### Candidates among point defects in crystals that contain scandium for a set defect formation energy

Which of 9 point defects in crystals that contain scandium has a defect formation energy of 1.3 eV, within 0.3 eV? The defect formation energy is calculated for one candidate at a time with PET-OMat-S in UPET.

Earlier calculations give the outward shift of the neighbours of each candidate:

```
candidate   crystal structure                                                                  defect  mean outward shift of neighbours (Å)
Sc4Ir7Si6               Im-3m                                     Sc-on-Si antisite, cell of 34 atoms                                 0.072
ScInN2                   R-3m                                            Sc vacancy, cell of 31 atoms                                 0.136
ScAlMgO4                  R3m  Mg vacancy, +0.5% biaxial strain in the (0001) plane, cell of 27 atoms                                 0.147
Sc3GeN2              P6_3/mmc                              Sc vacancy (6-fold site), cell of 35 atoms                                 0.158
ScV4N5                 P4/mmm                                             V vacancy, cell of 29 atoms                                 0.134
ScPd3              Cu3Au type                                     Pd-on-Sc antisite, cell of 32 atoms                                -0.016
ScAl2N3                 P-3m1                     N vacancy (next to 1 Al and 4 Sc), cell of 35 atoms                                -0.009
YSc2N3                 P4/mmm                        Y-on-Sc antisite (site 3 of 3), cell of 48 atoms                                 0.062
ScZrGa2Ge2               Amm2                              Ga vacancy (site 1 of 2), cell of 35 atoms                                -0.055
```

The choice follows a trend from earlier results for point defects in crystals that contain scandium: where the outward shift of the neighbours is larger, the defect formation energy is mostly higher as well.

1. The search starts with the V vacancy in ScV4N5, which yields 3.3 eV.
2. Since the value exceeds the target, we pick the Sc-on-Si antisite in Sc4Ir7Si6, with a smaller outward shift of the neighbours of 0.072 Å. Its result is 1.2 eV.

This crystal is the one that was looked for, so the search ends after two runs.